## Searching among crystals of three elements for a target Young's modulus

Among 14 crystals of three elements, we search for one with a Young's modulus of 177.22 GPa within 20.00 GPa, calculating each candidate separately with MACE-MPA-0 in MACE. The volume per atom of each candidate is known from earlier calculations and is listed in the table below.

| candidate | volume per atom (Å³) |
|---|---|
| TaVC2 (P4/mmm) | 10.20 |
| MnCo2Ni5 (Cmmm) | 11.18 |
| Sb4Te3Se3 (C2/m) | 31.94 |
| Hf3NbC4 (R-3m) | 12.25 |
| Fe2SiGe (P2_1) | 11.72 |
| TiPt7Si8 (Pm) | 15.23 |
| Pt6SiGe2 (P-6) | 15.49 |
| VCrO3 (R32) | 10.48 |
| HfVP2 (Imm2) | 15.59 |
| MgHgTe2 (P6_3mc) | 35.85 |
| Mg2TeS (R3m) | 28.71 |
| NaAlGe (half-Heusler) | 21.71 |
| CoNi2Pt (Pmmm) | 12.31 |
| Ta3NbN4 (P3m1) | 12.70 |

The choice was guided by earlier results for crystals of three elements, among which those with a larger volume per atom mostly have a lower Young's modulus.

For the first candidate, Mg2TeS, the result is 42.19 GPa. The result is below the target, so we choose a crystal with a smaller volume per atom, namely NaAlGe (21.71 Å³). It gives 48.28 GPa. Since the value is too low, the next candidate is TiPt7Si8, with a smaller volume per atom of 15.23 Å³. Its result is 170.39 GPa. This crystal meets the target within the tolerance, which ended the search after three runs.